Finding the strain along [110] under uniaxial stress that gives NaGe5 (P-42_1m) a prescribed density

The density of NaGe5 (P-42_1m) is to be brought to 4.905 g/cm³, with a tolerance of 0.005 g/cm³, by varying the strain along [110] under uniaxial stress. All values are obtained from MACE-MPA-0 calculations in MACE. Only a limited set of settings is available for the calculations, namely -2, -1, 0, +1 and +2 %.

The first run, at 0 %, gives 4.894 g/cm³. It is known that stretching a crystal usually lowers its density. With the current value too low, the setting is therefore moved to -1 %, and 4.918 g/cm³ is obtained. The target of 4.905 g/cm³ cannot be met with the available settings. It falls between the results for the adjacent settings -1 % and 0 %, neither of which is close enough. The setting 0 % is the nearest, with 4.894 g/cm³. By straight-line interpolation, the target would be reached at about -0.5 %.